## Finding the right pressure for the density of LaScAl2O6 (P4/mmm)

You wanted to know what pressure brings the density of LaScAl2O6 (P4/mmm) to 5.440 g/cm³, give or take 0.020 g/cm³. I ran PBE calculations in GPAW to find out. Bear in mind that the only settings available for runs are 0, 5, 10 and 20 GPa.

To begin with I did a run at 0 GPa and got 5.305 g/cm³. Because pressure raises the density, a value that is too low tells you which side of the range to search. I therefore went to 10 GPa and got 5.556 g/cm³. Fitting a straight line to the last two runs points to about 5.4 GPa. The run at 5 GPa, as close to that as the settings allow, gave 5.435 g/cm³. That falls within the tolerance, so no further runs were needed.